The aim of this numerical experiment is to find the pressure at which the Debye temperature of TiAl (P4/mmm) reaches 573 K, within 1 K, using PBEsol calculations in VASP. Only the settings 0, 2, 4, 6 and 8 GPa are admissible in the runs, which means that the search proceeds over these values alone.

Starting at 0 GPa, we obtain 560 K. With the first run placed at the outermost setting and its result below the target, every remaining candidate lies on one side. The next step is 2 GPa, and it gives 567 K. The linear estimate from the last two runs places the target at roughly 3.7 GPa, so the next run is made at 4 GPa, the nearest setting available. It gives 573 K. Since this falls inside the tolerance, the search ends, after three runs in total.

Below, the runs are listed one by one in the order in which they were made.

```json
[
  {"pressure (GPa)": 0, "elastic Debye temperature (K)": 560},
  {"pressure (GPa)": 2, "elastic Debye temperature (K)": 567},
  {"pressure (GPa)": 4, "elastic Debye temperature (K)": 573}
]
```